We ask which of 11 crystals of space group R3m has a minimum optical phonon frequency of 41.1 cm⁻¹, within 7.0 cm⁻¹. We compute the minimum optical phonon frequency for one candidate at a time with PBEsol in the unnamed code.

For each candidate, the bulk modulus is known from previous calculations. These values are shown below.

<table>
<tr><th>candidate</th><th>bulk modulus (GPa)</th></tr>
<tr><td>B7Sb2As2P3</td><td>137</td></tr>
<tr><td>NaMoSO</td><td>102</td></tr>
<tr><td>TaMoC2</td><td>244</td></tr>
<tr><td>Mg2Zn3SeS4</td><td>66</td></tr>
<tr><td>NbVPC</td><td>227</td></tr>
<tr><td>CdHgTeS</td><td>48</td></tr>
<tr><td>Al7As6P</td><td>74</td></tr>
<tr><td>AgAuSn</td><td>89</td></tr>
<tr><td>ZrTiGe</td><td>104</td></tr>
<tr><td>InBP2</td><td>86</td></tr>
<tr><td>Mg2Cd2TeS3</td><td>52</td></tr>
</table>

The choice of candidates follows a trend in earlier results for crystals of space group R3m. There, a higher bulk modulus mostly comes with a higher minimum optical phonon frequency.

Our first candidate, AgAuSn, yields 60.0 cm⁻¹.

The result is too high. We therefore pick a crystal with a lower bulk modulus: Al7As6P, at 74 GPa. It gives 40.6 cm⁻¹.

It matches 41.1 cm⁻¹ within the tolerance. The search ends after two runs.